Goal: among 12 crystals of 5 elements, one with a transverse speed of sound of 3.009 km/s, within 0.080 km/s. I run PET-OMat-S in UPET 0.3.1 on the candidates one after the other.

From earlier calculations I already have the mean nearest-neighbour distance of each candidate:

| candidate | structure | mean nearest-neighbour distance (Å) |
|---|---|---|
| Ba2SrCaLi4Bi4 | C2/m | 3.09 |
| Zn3Hg3TeSe3S2 | P31m | 2.50 |
| Ti4Ni4PtSi2Ge | Pm | 2.42 |
| AlGa3In4As4P4 | P1 | 2.48 |
| MnCrFe8Si2B4 | I4/m | 2.11 |
| MgZn3Ge2Sn2N8 | P1 | 1.97 |
| Ta2V2Si4As3P | I4mm | 2.56 |
| ZnCdHg3Te4Se | Cm | 2.74 |
| MnCuAgSiTe4 | I-4 | 2.63 |
| Al3InCu2Au2Te8 | C2 | 2.65 |
| GaAgHg2SeS3 | Cm | 2.43 |
| Zn4Be2Te2Se3S | Cm | 2.37 |

I go by a trend among crystals of 5 elements: a larger mean nearest-neighbour distance usually comes with a lower transverse speed of sound. Candidate 1 is MgZn3Ge2Sn2N8. Result: 3.598 km/s. Too high. I moved to MnCrFe8Si2B4, whose mean nearest-neighbour distance is larger (2.11 Å), and got 4.095 km/s. The rule of thumb fails for MnCrFe8Si2B4: the result moved away from the target. There is more to it than the mean nearest-neighbour distance. To bring the value down I chose Ti4Ni4PtSi2Ge, whose mean nearest-neighbour distance of 2.42 Å is larger. Its result is 3.018 km/s. That matches 3.009 km/s within tolerance, so I have my crystal.